# Picking one of the films that contain zirconium by its ionisation energy

The task was to find a crystal with an ionisation energy of 6.2 eV, within 0.1 eV, among 14 films that contain zirconium. Calculations used PBE in GPAW 26.7.0, one crystal after another. Earlier calculations gave the band gap of each candidate. The table lists them.

| candidate | crystal structure | film | band gap (eV) |
|---|---|---|---|
| ZrHfSO3(010) | – | 10 Å, S at the surface | 2.377 |
| ZrWN2O2(010) | Pc | 15.3 Å | 1.697 |
| ZrTiS4(010) | P2_1/m | 5.6 Å | 0.577 |
| ZrGeO4(001) | – | 11 Å, O at the surface | 3.623 |
| ZrSiC2(11-20) | P6_3mc | 6.6 Å | 0.714 |
| ZrO2(100) | Pca2_1 | 5.3 Å | 3.738 |
| Zr3Hf2O10(100) | – | 9 Å, Hf at the surface | 3.067 |
| Zr3Ti3Se4O8(001) | – | 8 Å, Se at the surface | 1.017 |
| ZrGeSeO3(001) | – | 11 Å, Se at the surface | 0.300 |
| BaZrS3(001) | Pnma | 10.6 Å | 1.006 |
| Sr2ZrSnO6(100) | I4/m | 11.6 Å | 2.745 |
| Sr2ZrHfO6(001) | P2_1/c | 11.7 Å | 3.666 |
| ZrHf2TiO8(010) | Cmm2 | 6.8 Å | 3.443 |
| ZrHfTi2O8(100) | I-4m2 | 10.2 Å | 2.993 |

The choice followed earlier results for films that contain zirconium. In these, the ionisation energy was mostly higher where the band gap was larger.

The first candidate was ZrHfTi2O8(100). Its ionisation energy came out as 7.0 eV.

That was too high. So a crystal with a smaller band gap came next: ZrHfSO3(010), with 2.377 eV. It gave 7.0 eV.

The result was above the target. We chose ZrWN2O2(010), whose band gap was smaller at 1.697 eV. It gave 6.6 eV.

The linear estimate gave a band gap of about 1.017 eV. Zr3Ti3Se4O8(001), at 1.017 eV, was the nearest candidate left. Its result was 6.2 eV.

This crystal met the target of 6.2 eV. The search ended.